Here we ask which of 11 crystals of two elements comes within 3.0 GPa of a shear modulus of 52.5 GPa. Calculations with optB86b-vdW in VASP 6.6.1 are run for one candidate after another.

For each candidate, the volume per atom is already known from earlier calculations. The values are collected in the following table.

| candidate | structure | volume per atom (Å³) |
|---|---|---|
| GaAs | zinc blende | 23.219 |
| WTe2 | P6_3/mmc | 25.450 |
| Rh2Sb | antifluorite | 18.042 |
| AlCo | CsCl type | 11.397 |
| PtSn2 | fluorite | 22.971 |
| ScIr3 | Cu3Au type | 15.121 |
| AlP | zinc blende | 20.670 |
| ScSi3 | Cu3Au type | 15.555 |
| Rh2As | antifluorite | 15.505 |
| ZrGe | rock salt | 20.373 |
| ZnO | wurtzite | 12.095 |

When choosing among crystals of two elements, it helps that a larger volume per atom has mostly gone with a lower shear modulus in earlier results for such crystals. We let this guide the search. First up is AlCo. Its shear modulus is 113.3 GPa. We are too high, which points to a crystal with a larger volume per atom. With 20.373 Å³, ZrGe fits, and it gives 48.8 GPa. We are too low, which points to a crystal with a smaller volume per atom. With 18.042 Å³, Rh2Sb fits, and it gives 52.6 GPa. This crystal matches the target of 52.5 GPa, so the search ends after three runs.